Screening crystals of space group R32 for a target band gap

Runs with r2SCAN in VASP are made on 11 crystals of space group R32, one candidate at a time, to find one with a band gap of 0.952 eV to within 0.200 eV.

For guidance, the known mean atomic mass of each candidate:

```
candidate    mean atomic mass (u)
Ta2MoN3                     83.31
ZrAl2PbO6                   44.84
Sc5BN6                      26.64
RbZn2BCl2O3                 38.44
SrAl2B2S7                   32.30
SrAl2B2Se7                  59.67
SrAl2B2O7                   22.93
SrHfGa2O6                   50.16
BaAl2B2O7                   27.08
SrZr3O6                     45.73
Au5Pd                      181.88
```

As a guide: in earlier results for crystals of space group R32, a higher mean atomic mass usually came with a smaller band gap. First up is Ta2MoN3, which gives 0.000 eV. That is too low, so a crystal with a lower mean atomic mass is next: SrHfGa2O6, whose mean atomic mass is 50.16 u. It gives 4.035 eV. Linear estimate from the last two results: a mean atomic mass of about 75.49 u. The closest remaining candidate is SrAl2B2Se7, at 59.67 u, which gives 2.295 eV. No match found over three runs. The search rule, taken with the results to date, points to a mean atomic mass between 59.67 u and 83.31 u for the crystal we are after. None of the candidates not yet tried lies in that interval. The closest was Ta2MoN3, at 0.000 eV.